Calculations with PET-OMat-S in UPET 0.3.1 are used to find the pressure that gives K4Cd2CS2 (P4/mmm) a lattice parameter a of 4.989 Å, with a tolerance of 0.007 Å. Runs are available at 0, 0.5, 1, 1.5 and 2 GPa and at no intermediate or further settings.

A first run at 0 GPa results in 5.033 Å. The result so far is too high. Since pressure usually shortens the lattice parameters, the next run used 1 GPa, which gave 4.955 Å. A linear estimate from the last two results gives about 0.56 GPa. The closest setting that can be used is 0.5 GPa, and it gives 4.992 Å. This is within the tolerance, so the search ends after three runs.

All runs described above are summarised in the following table in chronological order.

```
pressure (GPa)  a (Å)
0               5.033
1               4.955
0.5             4.992
```